Exercise: at which biaxial strain in the (001) plane does the mean nearest-neighbour distance of TaNbO5 (Pm) reach 1.9508 Å, within 0.0010 Å? We answer this with calculations using r2SCAN in VASP. The runs can be done at 0, +0.8, +1.6 and +2.4 %. No other settings are possible.

The first setting is 0 %. The value there is 1.9244 Å.

The value so far is too low. We know that stretching a crystal usually moves its atoms apart. So the next setting is +1.6 %, on the side this points to. It gives 1.9437 Å.

Fit a straight line to the last two points. The target falls at about +2.19 %. So the next run is at +2.4 %. It gives 1.9512 Å.

The target of 1.9508 Å is reached within the tolerance. The search ends after three runs.